**Searching crystals of space group Fm-3m that contain oxygen for one with the wanted electronic permittivity**

The question was which of 12 crystals of space group Fm-3m that contain oxygen has an electronic permittivity of 7.93, to within 0.02. I calculated the electronic permittivity for one candidate at a time with PBEsol in VASP 6.6.1. Earlier calculations already give us the minimum direct gap for every candidate, listed here:

| candidate | minimum direct gap (eV) |
|---|---|
| BaSrHf2O6 | 3.590 |
| Mg2NbAlO6 | 1.655 |
| Ba2MgWO6 | 2.923 |
| Ca2TaAlO6 | 3.536 |
| SrTi2SnO6 | 1.521 |
| Ca2NbAlO6 | 3.010 |
| Ba2CaTeO6 | 3.265 |
| Sr2NbAlO6 | 3.031 |
| Ca2TiSnO6 | 3.203 |
| Sr2ScNbO6 | 2.749 |
| Sr2ZrHfO6 | 3.463 |
| K2TaAsO6 | 1.993 |

Earlier results for crystals of space group Fm-3m that contain oxygen show that those with a larger minimum direct gap mostly have a lower electronic permittivity, and I used that to guide the choice. I started with Sr2ScNbO6, which came out at 4.97. Since the result is below the target, I picked Mg2NbAlO6, whose minimum direct gap is smaller, at 1.655 eV. It came out at 4.73. With Mg2NbAlO6 the search went backwards, despite the rule of thumb, so the minimum direct gap evidently isn't everything. With the result too low, I turned to SrTi2SnO6, which has a smaller minimum direct gap (1.521 eV), and obtained 7.94. So the answer is SrTi2SnO6, at 7.94, found in three runs.